# Finding the biaxial strain in the (10-10) plane that sets the in-plane stress of ZnHgSe2 (P3m1)

Question: at which biaxial strain in the (10-10) plane does the in-plane stress of ZnHgSe2 (P3m1) reach −1.186 GPa, within 0.100 GPa? We answer this with MACE-MPA-0 calculations in MACE. The list of possible settings is fixed: -1.6, -0.8, +0.8 and +1.6 %. Runs at other settings are not possible.

At +0.8 %, the first calculation gives 0.594 GPa.

So far the result is too high. From physics, more stretching needs more tensile stress. The next setting is chosen on the side this points to. −0.8 % gives −0.599 GPa.

The last two runs suggest, by a straight line, a setting of about −1.59 %. The closest we can use is −1.6 %. It gives −1.194 GPa.

This matches −1.186 GPa within the tolerance. No further runs are needed.